Which of 10 films that contain tellurium has an ionisation energy of 4.641 eV, within 0.030 eV? We answer this by calculating the ionisation energy with PBEsol in GPAW, one candidate after the other. The table below lists the mean nearest-neighbour distance of every candidate, as known from earlier calculations.

```
candidate        crystal structure                   film  mean nearest-neighbour distance (Å)
GeTe(11-20)                    R3m                  4.2 Å                                2.756
Ge4Te2SeS(010)                  Cm                  6.0 Å                                2.523
Sn3Te2Se(10-10)              P-3m1                 15.1 Å                                2.938
CdHgTeSe(11-20)                R3m                  8.9 Å                                2.649
Ga2Cu2Te3S(110)                  –  8 Å, S at the surface                                2.410
Zn2TeO(10-10)                    –  7 Å, O at the surface                                2.135
In2TeC(11-20)                  R3m                  7.9 Å                                2.318
BaHfTe3(100)                  Pnma                  4.0 Å                                2.894
CdTe(110)              zinc blende                  7.0 Å                                2.761
ZnCdHgTe3(100)                Imm2                  9.0 Å                                2.683
```

To choose the next candidate, the workflow relies on earlier results for films that contain tellurium: in these, a larger mean nearest-neighbour distance mostly comes with a lower ionisation energy.

For the first candidate, Ga2Cu2Te3S(110), the calculation gives 5.039 eV.

The result is above the target. We move to a crystal with a larger mean nearest-neighbour distance, ZnCdHgTe3(100) at 2.683 Å, and obtain 5.066 eV.

Here the rule of thumb fails: the result for ZnCdHgTe3(100) lies further from the target. The mean nearest-neighbour distance is only part of the picture, and the search continues. Since the value is too high, we pick Sn3Te2Se(10-10), whose mean nearest-neighbour distance is larger at 2.938 Å. The calculation gives 4.282 eV.

From a straight line through the last two points, the target should lie near a mean nearest-neighbour distance of 2.821 Å. Among the remaining candidates, CdTe(110) (2.761 Å) is closest, and it yields 5.241 eV.

Fitting a straight line to the last two results places the target at a mean nearest-neighbour distance of about 2.872 Å. BaHfTe3(100), at 2.894 Å, is the closest of those left, and its result is 4.636 eV.

With 4.636 eV, BaHfTe3(100) meets the target. In total we needed five runs.